# Searching crystals of three elements for a target transverse speed of sound

Which of 14 crystals of three elements has a transverse speed of sound of 7.02 km/s, within 0.10 km/s? The transverse speed of sound is calculated with PET-OMAD-S in UPET, one candidate at a time.

Mean nearest-neighbour distance for each candidate, from earlier calculations:

```
candidate     structure  mean nearest-neighbour distance (Å)
Ga2InP3            Imm2                                2.383
B8P7N              P3m1                                1.831
HfPdPb     half-Heusler                                2.757
RbW2O6            Fm-3m                                2.032
LuZnSn     half-Heusler                                2.797
Zn3BeS4            P3m1                                2.234
Pt6RhIr           P-6m2                                2.706
K4Cl3F            Pm-3m                                3.044
Mg2TeSe           P-4m2                                2.642
SrCaSi4            P2/c                                2.571
YTaSe4             P2/c                                2.558
LaTaO4             C2/c                                1.989
VMoSi4             C2/m                                2.553
ZrNb7N8            Cmmm                                2.173
```

Guide: for crystals of three elements, earlier results show a lower transverse speed of sound mostly where the mean nearest-neighbour distance is larger. Start with LaTaO4: 2.33 km/s. Too low, hence B8P7N, with mean nearest-neighbour distance 1.831 Å, which is smaller. It gives 7.06 km/s. This crystal is therefore the answer, found after two runs.